For AlGaInN3 (Cm), the biaxial strain in the (010) plane is sought at which the volume per atom equals 12.342 Å³ to within 0.040 Å³. Each run uses PET-OMat-S in UPET 0.3.1. Calculations are available only at -2.4, -1.2, 0, +1.2 and +2.4 %.

The search begins at 0 %, with a result of 12.720 Å³. So far the value is too high. The next setting, -1.2 %, is chosen on the side indicated by the fact that stretching a crystal usually gives it more volume, and it gives 12.521 Å³. Drawing a straight line through the last two results gives about -2.3 % for the target. We use -2.4 %, the nearest available setting, and obtain 12.336 Å³. This run is within the tolerance, and the search concludes after three runs.